### Target substitution energy: a search among tin-doped crystals

Target: a substitution energy of 1.04 eV, within 0.20 eV, among 16 tin-doped crystals. Candidates are calculated sequentially with MACE-MPA-0 in MACE. The candidates and their change in volume per atom, as found in earlier calculations, are as follows.

```
candidate    crystal structure                                                              defect  change in volume (%)
In2SbAs                    R3m                                          Sn-doped, cell of 28 atoms                −0.016
FeReAs                   P-62m                                          Sn-doped, cell of 27 atoms                 1.990
Al3Ga3SbAs5               P3m1                                          Sn-doped, cell of 48 atoms                 0.524
Ti3SeS2                     Cm                                          Sn-doped, cell of 36 atoms                 2.511
GaIn3O6                     R3                                          Sn-doped, cell of 40 atoms                 0.104
Al5NiCu2Ag2                 Cm                                          Sn-doped, cell of 30 atoms                 2.296
Sc3InN4                   Cmmm                                          Sn-doped, cell of 32 atoms                −0.456
HfPdSi                    Pnma                                          Sn-doped, cell of 24 atoms                 2.476
GaAlN2                     R3m                                          Sn-doped, cell of 28 atoms                 3.096
Nb2GaC                P6_3/mmc                                          Sn-doped, cell of 32 atoms                 1.125
Li3Zn                    Fm-3m                                          Sn-doped, cell of 32 atoms                 1.673
NaAuF4                  I4/mcm                                          Sn-doped, cell of 24 atoms                −1.210
Li3P                  P6_3/mmc  Sn-doped, +2% biaxial strain in the (0001) plane, cell of 72 atoms                 0.647
Al3Ga4As7                  R3m                                          Sn-doped, cell of 42 atoms                 0.721
InB2N3                    P3m1                                          Sn-doped, cell of 48 atoms                 0.190
AlNi                 CsCl type                                          Sn-doped, cell of 32 atoms                 3.713
```

In earlier results for tin-doped crystals, crystals whose change in volume per atom is larger mostly have a substitution energy that is higher as well. This trend steers the search.

The first candidate is Sn-doped Li3P, with a calculated substitution energy of 1.97 eV. The result lies above the target. We therefore move to a smaller change in volume per atom and try Sn-doped In2SbAs (−0.016 %), which gives 0.41 eV. A linear estimate from the last two results suggests a change in volume per atom of roughly 0.252 %. The nearest remaining candidate is Sn-doped InB2N3, at 0.190 %, which yields 0.14 eV. Unexpectedly, Sn-doped InB2N3 moves the result away from the target, indicating that more than the change in volume per atom is at work. Further candidates are therefore calculated. As the value falls short of the target, a crystal with a larger change in volume per atom is chosen next. This is Sn-doped Al3Ga3SbAs5, at 0.524 %, and the result is 0.94 eV. With this result inside the tolerance, the crystal sought has been found.